Search over biaxial strain in the (001) plane for GeSnO4 (Cmmm): the mean nearest-neighbour distance should come to 1.9346 Å within 0.0020 Å. Calculations: PBE, VASP. Calculations can be done at -2, -1, 0, +1 and +2 % only.

The first run, at 0 %, gives 1.9515 Å. The last result is too high, and stretching a crystal usually moves its atoms apart. The next run therefore uses -1 % and gives 1.9421 Å. On a straight line through the last two runs, the target falls at about -1.8 %. The run at -2 %, closest to that, gives 1.9334 Å. That lies close enough to the target of 1.9346 Å, and the search stops here after three runs.